Which of 12 crystals of space group P3m1 reaches a maximum zone-centre phonon frequency without LO shift of 197 cm⁻¹ within 20 cm⁻¹? We answer this by calculating each candidate in turn with PBEsol in Quantum ESPRESSO. The following table lists the mean atomic mass, known beforehand for every candidate.

```json
[
  {"candidate": "MgZnTe2", "mean atomic mass (u)": 86},
  {"candidate": "Zn2BeSeS2", "mean atomic mass (u)": 47},
  {"candidate": "GaInP2", "mean atomic mass (u)": 62},
  {"candidate": "Cd2PI", "mean atomic mass (u)": 96},
  {"candidate": "YScGaN3", "mean atomic mass (u)": 41},
  {"candidate": "GaInSbP", "mean atomic mass (u)": 84},
  {"candidate": "Zn2Cd2SeS3", "mean atomic mass (u)": 66},
  {"candidate": "HfMoSi", "mean atomic mass (u)": 101},
  {"candidate": "Al3InN4", "mean atomic mass (u)": 31},
  {"candidate": "Ag2ICl", "mean atomic mass (u)": 95},
  {"candidate": "Al3As2P", "mean atomic mass (u)": 44},
  {"candidate": "TiAlN2", "mean atomic mass (u)": 26}
]
```

Among crystals of space group P3m1, a higher mean atomic mass mostly goes with a lower maximum zone-centre phonon frequency without LO shift, according to earlier results. The search uses this to pick the next candidate.

The search starts with TiAlN2 and yields 672 cm⁻¹. Since the value lies above the target, we choose a higher mean atomic mass and calculate Ag2ICl (95 u), which gives 188 cm⁻¹. It is the crystal the search is after, so no further candidate is checked.